We determine the share of Pt replaced by Pd at which SrPt2 (cubic Laves) has a volume per atom of 19.54 Å³. The tolerance is 0.01 Å³. Calculations use PBEsol as implemented in GPAW. Calculations are available only at 0, 25, 50, 75 and 100 %.

Our first run uses 100 % and returns 19.67 Å³. A value that is too high results from the first, extreme setting. Only the settings on one side stay in play. 50 % follows and gives 19.57 Å³. The last two runs define a straight line. This line meets the target at about 35 %. We use 25 %, the nearest available setting, and obtain 19.54 Å³. The target, 19.54 Å³, is thus met within the tolerance. In total the search took three runs.